Search over biaxial strain in the (0001) plane for a chosen strain normal to the plane of Si3Sn (P3m1)

This search looks for the biaxial strain in the (0001) plane at which the strain normal to the plane of Si3Sn (P3m1) equals −0.49 % within 0.09 %. Each run is a GFN1-xTB calculation in tblite. The workflow only runs at a fixed set of settings, so I can choose among -1.6, -0.8, +0.8 and +1.6 % and no other values.

The first run, at −0.8 %, gives 0.45 %.

The value so far is too high. Since a crystal that is stretched in a plane usually gets thinner across it, I moved to +1.6 %, which gave −0.90 %.

From the last two runs, a linear estimate gives roughly +0.87 %. I use +0.8 %, as close as the settings allow, and get −0.52 %.

So the answer is +0.8 %, with −0.52 %, found in three runs.

All runs described so far are summarized below, listed in the order they were made.

| strain (%) | normal strain (%) |
|---|---|
| −0.8 | 0.45 |
| 1.6 | −0.90 |
| 0.8 | −0.52 |